We ask at which shear strain between [110] and [001] the mean nearest-neighbour distance of ZnTe (zinc blende) reaches 2.6175 Å, within 0.0008 Å, and answer this with PBEsol calculations in Quantum ESPRESSO 7.5. Runs are available at 0, +1.12, +2.25 and +3.38 % and at no other settings.

Beginning at 0 %, we find 2.6274 Å. Because the first run was already at a limit of the range and came out too high, the remaining choices all fall on one side. +2.25 % was next in line and produced 2.6190 Å.

The result moved toward the target without reaching it, so the next run goes further, to +3.38 %. It yields 2.6150 Å. The target of 2.6175 Å is bracketed by the results for +2.25 % and +3.38 %, adjacent settings, but both miss the tolerance. The best available choice is +2.25 %, giving 2.6190 Å. Drawing a straight line between the two results, the target would be reached at about +2.7 %.